The exercise asked at which biaxial strain in the (001) plane the mean nearest-neighbour distance of GaAlN2 (Cm) reached 1.9374 Å, within 0.0020 Å. Calculations with PBE in VASP 6.6.1 were used to answer it. Calculations were limited to the settings -2, -1, 0, +1 and +2 %.

Starting at 0 %, we found 1.9224 Å. At this stage the value was too low. It is known that stretching a crystal usually moves its atoms apart. The search therefore continued with +1 %, and the result was 1.9299 Å.

According to a straight line through the two latest points, the target lay near +2.0 %. A run at +2 %, as close to this as possible, gave 1.9367 Å. This fell within the tolerance, so the search was complete after three runs.